Finding the strain along [100] under uniaxial stress that gives GeSnO4 (Cmmm) a chosen minimum direct gap

Using VASP 6.6.1 with LAK, we search for the strain along [100] under uniaxial stress giving GeSnO4 (Cmmm) a minimum direct gap of 1.860 eV, within 0.020 eV. Geometries were relaxed with PBEsol before the runs reported here. Only the settings 0, +1.5, +3 and +4.5 % are available for runs.

At 0 %, the first result is 2.089 eV.

Starting from an extreme setting left just one direction open once the first value proved too high. Next in line is +3 %, which yields 1.865 eV. Since this falls within the tolerance, no further run is needed.